The question is which strain along [001] under uniaxial stress brings the transverse strain of ZrHfNb2O8 (Pm) to −0.5 %, within 0.1 %. Calculations with PBEsol in VASP 6.6.1 answer it. The available settings are -1.5, -0.75, +0.75 and +1.5 %. No others can be run.

First setting: −0.75 %. Result: 0.3 %.

The value so far is too high. It is known that a crystal that is stretched in one direction usually shrinks across it. This points to +0.75 %. The run there gave −0.2 %.

A straight line through the last two results points to roughly +1.65 %. The next run uses +1.5 %, the nearest setting. It yields −0.5 %.

The value falls inside the tolerance. The search took three runs in all.